# Finding the biaxial strain in the (0001) plane that gives NiSb (NiAs type) a desired Fermi velocity

Suppose we need the Fermi velocity of NiSb (NiAs type) to be 5.689 ×10⁵ m/s, within 0.040 ×10⁵ m/s. Calculations with PBEsol+SOC in Elk tell us which biaxial strain in the (0001) plane achieves this. These calculations start from structures previously relaxed with PBEsol. Calculations are available only at the following settings: -1, 0, +1 and +2 %.

Starting at 0 %, the result is 5.945 ×10⁵ m/s. The value is too high, and the direction to move is not yet known, so a second run follows at -1 %. It yields 6.249 ×10⁵ m/s. A linear estimate from the last two points puts the target near +0.8 %, so we run at +1 %, the closest setting, and obtain 5.675 ×10⁵ m/s. With that, the target is met within the tolerance, and the search ends.